Biaxial strain in the (001) plane needed for a given density of Nb (bcc)

The question is at which biaxial strain in the (001) plane the density of Nb (bcc) reaches 8.32 g/cm³, within 0.01 g/cm³. Calculations with EAM in LAMMPS answer it. Runs are available only at 0, +0.8, +1.6 and +2.4 %.

The search starts at 0 %. The result is 8.52 g/cm³. So far the result is too high. Because stretching a crystal usually lowers its density, the search moved to +0.8 %. That run gave 8.46 g/cm³.

A straight line through the last two runs reaches the target at about +2.67 %. The nearest available setting is +2.4 %. It gives 8.32 g/cm³. This value lies close enough to the target of 8.32 g/cm³. The search is complete.